The density of states near the Fermi level of 12 films that contain titanium is computed candidate by candidate at the PBEsol level in VASP until a value of 1.5 states/eV per atom within 0.1 states/eV per atom is obtained. Below, the candidates are given with the mean nearest-neighbour distance known from earlier calculations.

\begin{tabular}{lrrr}
\hline
candidate & crystal structure & film & mean nearest-neighbour distance (Å) \\
\hline
MgZr6Ti(111) & – & 10 Å, Ti at the surface & 2.9540 \\
Ti2CN(11-20) & R-3m & 7.5 Å & 2.0431 \\
Ti11Ta2(0001) & – & 12 Å, Ta at the surface & 2.6183 \\
HfTiN(100) & Cmmm & 13.9 Å & 2.1075 \\
Zr3TiZnPt(100) & – & 11 Å, Ti at the surface & 2.6968 \\
Ti2Al3Ir3(111) & – & 9 Å, Ir at the surface & 2.5712 \\
Ti2VC3(001) & Immm & 13.5 Å & 2.0657 \\
Ti2VMoN2(100) & Imm2 & 6.0 Å & 1.9634 \\
ZrTi2(11-20) & P-6m2 & 11.7 Å & 2.7339 \\
Ti2VC2N(110) & I4mm & 8.4 Å & 2.0231 \\
TiNiSi2(001) & – & 10 Å, Ti at the surface & 2.3515 \\
TiCuRu(001) & – & 9 Å, Ru at the surface & 2.4875 \\
\hline
\end{tabular}

Earlier results for films that contain titanium show that a larger mean nearest-neighbour distance mostly goes with a higher density of states near the Fermi level, and this trend is used to guide the choice of candidates.

1. Ti2CN(11-20) is calculated first and gives 0.3 states/eV per atom.
2. Since this result is too low, a crystal with a larger mean nearest-neighbour distance is selected next: MgZr6Ti(111), with 2.9540 Å, which gives 1.5 states/eV per atom.

MgZr6Ti(111) gives 1.5 states/eV per atom and thus meets the target, so no further candidates are calculated after two runs.